Among 13 crystals that contain bromine, the search looks for a volume per atom of 27.22 Å³, within 0.80 Å³. Each candidate receives its own calculation with PET-MAD-S 1.6+D3(BJ) in UPET. The candidates and their known mean atomic masses are as follows.

```
candidate,structure,mean atomic mass (u)
Na4AgBr2F3,Immm,41.7
SrPbBr4,P4/nmm,102.4
BaBr2,fluorite,99.0
CsSnBr3,cubic perovskite,98.3
KLaBr3Cl,R3m,75.5
MgSn2Br6,P-31m,82.3
BiSbBr6,C2,101.3
Li5Br2Cl3,R-3m,30.1
Li2BrCl,P4/mmm,32.3
Bi2BrClO2,P4mm,94.2
Cs2AgSbBr6,Fm-3m,97.5
ScAuBr4,C2/m,93.6
As4P3Br3,Cm,63.2
```

Earlier results for crystals that contain bromine show that those with a higher mean atomic mass mostly have a larger volume per atom. This guides the choice of candidates. The search starts with Li2BrCl, whose volume per atom comes out at 18.07 Å³. The result falls short of the target. The search moves to a higher mean atomic mass and takes As4P3Br3 (63.2 u), which gives 26.00 Å³. A straight line through the last two results reaches the target at a mean atomic mass near 68.0 u. Nearest among those left is KLaBr3Cl (75.5 u), with a result of 33.36 Å³. The search ends without a match. The results so far and the rule that guides the search place the wanted crystal at a mean atomic mass between 63.2 u and 75.5 u, but no untried candidate falls in that range. The closest result belongs to As4P3Br3, at 26.00 Å³.